We want to find, among 12 crystals that contain phosphorus, one whose density is 4.975 g/cm³ to within 0.100 g/cm³. Each candidate is calculated in turn with PET-MAD-S 1.6 in UPET 0.3.1.

For each candidate, the mean atomic mass is known in advance, as listed here.

| candidate | structure | mean atomic mass (u) |
|---|---|---|
| GaAuAsP | R3m | 93.1 |
| Al3AsP2 | C222 | 36.3 |
| Mg2Pb2As3P | R3m | 89.8 |
| In4AsP3 | Pmm2 | 78.4 |
| CaNi2P2 | I4/mmm | 43.9 |
| In6Sb2As2PN | Cm | 93.9 |
| RuP4 | P2_1/c | 45.0 |
| BaIr2P2 | I4/mmm | 116.7 |
| Al2GaInP4 | R3m | 45.3 |
| MgAgP | P4/nmm | 54.4 |
| CaZn2AsP | P2/m | 55.3 |
| Al12Sb2As9P | Pm | 53.0 |

For crystals that contain phosphorus, a higher mean atomic mass mostly goes with a higher density, as earlier results show. We use this to choose among the candidates.

Starting with CaZn2AsP, we obtain 4.258 g/cm³.

Since the result is too low, we move to Mg2Pb2As3P, whose mean atomic mass of 89.8 u is higher. Its result is 5.198 g/cm³.

A linear estimate from the last two results suggests a mean atomic mass near 81.6 u. The closest remaining candidate is In4AsP3, at 78.4 u, which yields 4.935 g/cm³.

This crystal is the one we were looking for, found after three runs.